Among 15 point defects in crystals that contain aluminium, we look for one with a maximum gap near the Fermi level of 0.5 eV, within 0.1 eV. The maximum gap near the Fermi level is calculated with r2SCAN using VASP 6.6.1, for one candidate after another.

For each candidate, the distance to the site's neighbours is known from earlier calculations:

```
candidate    crystal structure                      defect  mean distance to neighbours (Å)
AlGaAg2Te4                 I-4  Zn-doped, cell of 32 atoms                            2.639
GaAlAs2                   P3m1  Be-doped, cell of 36 atoms                            2.295
AlBAs2                      Cm  Ge-doped, cell of 32 atoms                            2.474
AlGa5As4P2                Pmm2  Si-doped, cell of 24 atoms                            2.340
Al2AsP                    P3m1   C-doped, cell of 48 atoms                            2.034
Al5GaAs6                  Pmm2   P-doped, cell of 24 atoms                            2.391
Al5Ga3N8                    Pm  Sn-doped, cell of 32 atoms                            2.140
Al5InN6                     Cm  Mg-doped, cell of 36 atoms                            2.064
Al4GaP5                   Imm2  Ge-doped, cell of 30 atoms                            2.399
AlIn3P4                  P-43m  Hg-doped, cell of 32 atoms                            2.551
Al3Sb2P                   Imm2                    16.7% Si                            2.516
Al6SbAs5                  P3m1  Ti-doped, cell of 48 atoms                            2.521
Al7GaSb4As4                 Cm                    7.14% Cd                            2.697
Al2GaInSe6                  Cm                      25% Ge                            2.503
Al2GaIn2P5                 R3m  Si-doped, cell of 30 atoms                            2.422
```

The choice is guided by earlier results for point defects in crystals that contain aluminium. In these, a larger distance to the site's neighbours mostly comes with a smaller maximum gap near the Fermi level.

The first candidate is Mg-doped Al5InN6, with a maximum gap near the Fermi level of 3.0 eV. Too high. Zn-doped AlGaAg2Te4, with a larger distance to the site's neighbours of 2.639 Å, comes next. It yields 1.1 eV. This is above the target. A larger distance to the site's neighbours should help. Al7GaSb4As4 with 7.14% Cd has a distance to the site's neighbours of 2.697 Å, and its result is 0.5 eV. Since the result lies within the tolerance of the target, this is the crystal we were searching for.